This section looks at the volume per atom of YCuO2 (P6_3/mmc). We look for the biaxial strain in the (0001) plane where it equals 15.992 Å³, within 0.020 Å³. All runs use MACE-MPA-0 in MACE 0.3.16. Only the following settings are possible for the runs: -1, -0.5, 0, +0.5 and +1 %.

We begin with a run at 0 %. It gives 15.880 Å³.

The value so far is too low. We know that stretching a crystal usually gives it more volume. So the next run used +0.5 %. It gave 15.984 Å³.

This result is within the tolerance. The search took two runs in total.